At what pressure does Si3GeSn2 (I-4m2) attain a mean nearest-neighbour distance of 2.508 Å, to within 0.002 Å? Calculations with GFN1-xTB in tblite are used to answer this. Calculations are available only at the following settings: 0, 1, 2 and 3 GPa.

At 0 GPa, the initial calculation yields 2.532 Å. So far the value is too high. It is known that pressure usually brings the atoms closer together. The search therefore moves to 2 GPa, and the result is 2.509 Å. This agrees with the target of 2.508 Å within the tolerance, and the search ends after two runs.